For FeRu (Cmmm), we looked for the pressure at which the Fermi velocity was 3.757 ×10⁵ m/s, give or take 0.010 ×10⁵ m/s. We ran PBEsol in SIESTA at one setting after another. Before these calculations, the crystal structures had been relaxed with PBE. We could only run calculations at 0, 4, 8, 12 and 16 GPa, so we limited the search to these settings.

At 4 GPa, the first calculation gave 3.632 ×10⁵ m/s. That was too low. To learn which way the value changed, we ran a second calculation at 8 GPa, which gave 3.691 ×10⁵ m/s. Using a linear estimate from the last two runs, we expected the target at about 12.5 GPa. The run at 12 GPa, the nearest available setting, gave 3.753 ×10⁵ m/s. That met the target: at 12 GPa the value was 3.753 ×10⁵ m/s. We needed three runs in total to reach 3.757 ×10⁵ m/s.